# Reaching a target volume per atom in HfSe2 (CdI2 type) by varying the share of Hf replaced by Zr

The question: at which share of Hf replaced by Zr does the volume per atom of HfSe2 (CdI2 type) reach 23.38 Å³, within 0.02 Å³? Calculations with LDA in SIESTA answer it. Runs are available only at 0, 25, 50, 75 and 100 %.

The first run, at 25 %, gives 23.06 Å³. Too low so far. We cannot yet tell which way to move. The second run, at 0 %, yields 22.94 Å³. The last two runs define a straight line. That line hits the target at roughly 92 %. The run at 100 %, the nearest setting, gives 23.39 Å³. This meets the target within the tolerance. The search took three runs.